## Locating a target maximum zone-centre phonon frequency without LO shift within crystals of space group P3m1

Among 15 crystals of space group P3m1, one with a maximum zone-centre phonon frequency without LO shift of 378.5 cm⁻¹, within 10.0 cm⁻¹, is sought. The maximum zone-centre phonon frequency without LO shift is calculated for one candidate at a time at the MACE-MPA-0 level with MACE. Values of the mean nearest-neighbour distance from earlier calculations are given below for all candidates.

```
candidate,mean nearest-neighbour distance (Å)
Si5Ge5C2,2.16
Al2CoPt,2.51
Zn2SnS3,2.41
HfTa3As2C2,2.38
TiTaNb2C4,2.11
ZrHfNbPb3O9,2.11
Ta2VMoC2,2.13
Mg2BeSeS2,2.33
Li3Ag3SbAs,2.67
Al8Bi3Sb3P2,2.61
Ta2V2CN3,2.11
TaNb3N4,1.97
Ga2BAs3,2.30
HfRuN,2.16
BaSrVSnO6,2.13
```

Among crystals of space group P3m1, a lower maximum zone-centre phonon frequency without LO shift has mostly been found together with a larger mean nearest-neighbour distance in earlier work. The selection is guided accordingly. The first candidate, Mg2BeSeS2, yields a maximum zone-centre phonon frequency without LO shift of 553.4 cm⁻¹. A larger mean nearest-neighbour distance is sought next because the value is too high, and Al8Bi3Sb3P2, with a mean nearest-neighbour distance of 2.61 Å, gives 390.0 cm⁻¹. The target is estimated at a mean nearest-neighbour distance of about 2.63 Å by a straight line through the last two points, and Li3Ag3SbAs, with 2.67 Å, is the closest remaining choice. It gives 374.7 cm⁻¹. This result is within the tolerance, so this crystal was identified as the one sought.